# Finding the biaxial strain in the (0001) plane that gives TiSnS4 (P-3m1) a target density

Using PBE+D3(BJ) in VASP 6.6.1, we looked for the biaxial strain in the (0001) plane at which the density of TiSnS4 (P-3m1) equals 3.906 g/cm³ to within 0.009 g/cm³. Runs are only possible at the following settings: -1.6, -0.8, 0, +0.8 and +1.6 %.

At -1.6 %, the first calculation yields 4.085 g/cm³. Our current value is too high. Physics points the way here: stretching a crystal usually lowers its density. Following that, we moved to 0 % and obtained 3.994 g/cm³.

Fitting a straight line through the two most recent results gives about +1.55 %, and the nearest setting, +1.6 %, yields 3.911 g/cm³. That is close enough to the target of 3.906 g/cm³, and no further runs are needed.